# A crystal with a chosen effective electron mass from among crystals that contain lead

We search 12 crystals that contain lead for one with an effective electron mass of 0.27 mₑ (to within 0.04 mₑ), calculating candidates one by one with PBE in VASP. From earlier calculations, the candidates have the following values of minimum direct gap.

| candidate | structure | minimum direct gap (eV) |
|---|---|---|
| ZnPb2Cl6 | I4/mmm | 2.8 |
| PbTiO3 | R3m | 2.5 |
| SrTi2PbO6 | Fm-3m | 1.9 |
| SrTiSnPbO6 | R3m | 2.9 |
| Mg2Pb3Se5 | I4/mmm | 0.7 |
| Cs2SrPbCl6 | P4/mmm | 2.8 |
| SiPbB2O6 | R-3 | 4.7 |
| BaZr2PbO6 | Pmm2 | 3.5 |
| YTaPb2S6 | C2/m | 0.8 |
| Si2GePbO8 | P3m1 | 1.1 |
| ZrHfPb2O6 | Fm-3m | 2.4 |
| Si2Ge3PbN8 | Pm | 1.2 |

Since earlier results for crystals that contain lead mostly pair a larger minimum direct gap with a larger effective electron mass, we choose candidates accordingly.

Starting with ZnPb2Cl6, we obtain an effective electron mass of 0.43 mₑ. The value is above the target. The next candidate should have a smaller minimum direct gap. ZrHfPb2O6 has 2.4 eV, and it gives 0.28 mₑ. The search ends here, since this crystal is the one that matches 0.27 mₑ.